To find which of 9 crystals of space group Fm-3m reaches a Debye temperature of 646.3 K within 7.0 K, the candidates are calculated in turn with rigid-ion Morse in LAMMPS 22 Jul 2025.

The following table gives the mean atomic mass of every candidate, which is known in advance.

| candidate | mean atomic mass (u) |
|---|---|
| Sr2TiSnO6 | 43.78 |
| SrCaTi2O6 | 31.94 |
| Ca2SiGeO6 | 27.69 |
| BaCaSn2O6 | 51.08 |
| Ca2TiSnO6 | 34.27 |
| BaSrTi2O6 | 41.67 |
| SrMgTi2O6 | 30.37 |
| Ba2TiSnO6 | 53.72 |
| Ba2ZrTiO6 | 50.97 |

Earlier results for crystals of space group Fm-3m show that those with a higher mean atomic mass mostly have a lower Debye temperature. The next candidate is chosen with this in mind.

The search begins with BaCaSn2O6, which gives 535.4 K.

Because the value is too low, the search turns to BaSrTi2O6, which has a lower mean atomic mass (41.67 u). The calculation gives 580.4 K.

From the last two points, a straight line predicts a mean atomic mass of roughly 27.89 u. The nearest remaining crystal is Ca2SiGeO6, with 27.69 u. It yields 771.0 K.

By a straight line through the two latest results, the target lies near a mean atomic mass of 36.84 u. So next is Ca2TiSnO6, at 34.27 u: 650.8 K.

The search is complete after four runs, because this crystal matches the target within the tolerance.